Among 12 crystals of space group Pm that contain phosphorus, one with a transverse speed of sound of 1.61 km/s is sought. The tolerance is 0.07 km/s. Calculations use SevenNet-0 in SevenNet and cover one candidate per run. The mean nearest-neighbour distance of each candidate is known from earlier calculations. The values are listed below.

| candidate | mean nearest-neighbour distance (Å) |
|---|---|
| In4Sb2AsP | 2.6759 |
| Ga6Sb2AsP3 | 2.4332 |
| In6Sb2AsP3 | 2.6377 |
| B6Sb2AsP3 | 2.0397 |
| Al2Ga2Sb3P | 2.5323 |
| Al6Sb2AsP3 | 2.4304 |
| In8Sb3As2P3 | 2.6514 |
| AlGaSbP | 2.4684 |
| Al2Ga2SbP3 | 2.4034 |
| Al3GaSbAs2P | 2.4562 |
| Al3BAs2P2 | 2.2300 |
| TaNbAsP | 2.5477 |

Earlier results cover crystals of space group Pm that contain phosphorus. Within this group, the transverse speed of sound is mostly lower when the mean nearest-neighbour distance is larger. This trend guides the next choice. The search starts with TaNbAsP. The calculated transverse speed of sound is 2.57 km/s. Too high. The next pick is In4Sb2AsP, whose mean nearest-neighbour distance is larger, at 2.6759 Å. It gives 1.51 km/s. A linear estimate from the last two results gives a mean nearest-neighbour distance of about 2.6638 Å. The closest remaining candidate is In8Sb3As2P3, with 2.6514 Å. Its result is 1.63 km/s. This crystal is the one sought. The search ends after three runs.